Target: a density of 5.34 g/cm³, within 0.20 g/cm³, among 8 crystals of space group P4/mmm that contain hydrogen. Each candidate is calculated in turn with PBE in the unnamed plane-wave code. Listed below is the mean atomic mass of each candidate, known beforehand.

```json
[
  {"candidate": "TiH5", "mean atomic mass (u)": 8.82},
  {"candidate": "FeH2O", "mean atomic mass (u)": 18.46},
  {"candidate": "SnH", "mean atomic mass (u)": 59.86},
  {"candidate": "Sb2P3H", "mean atomic mass (u)": 56.24},
  {"candidate": "In3B2H3", "mean atomic mass (u)": 46.14},
  {"candidate": "LaTiH3", "mean atomic mass (u)": 37.96},
  {"candidate": "OsH6", "mean atomic mass (u)": 28.04},
  {"candidate": "TaH", "mean atomic mass (u)": 90.98}
]
```

Previous results for crystals of space group P4/mmm that contain hydrogen indicate that a higher mean atomic mass mostly comes with a higher density. Candidates were chosen with this in mind. LaTiH3 is calculated first. Its density comes out as 4.44 g/cm³. Below target, so the next candidate has a higher mean atomic mass: In3B2H3 at 46.14 u, giving 4.97 g/cm³. A straight line through the last two points meets the target at a mean atomic mass of about 51.85 u. Sb2P3H is taken as nearest, at 56.24 u, and gives 3.54 g/cm³. The rule of thumb fails for Sb2P3H: its result lies further from the target. The mean atomic mass therefore does not decide alone. More candidates follow. To bring the result up, SnH is calculated next, with a higher mean atomic mass of 59.86 u. It gives 5.38 g/cm³. The crystal sought has been found.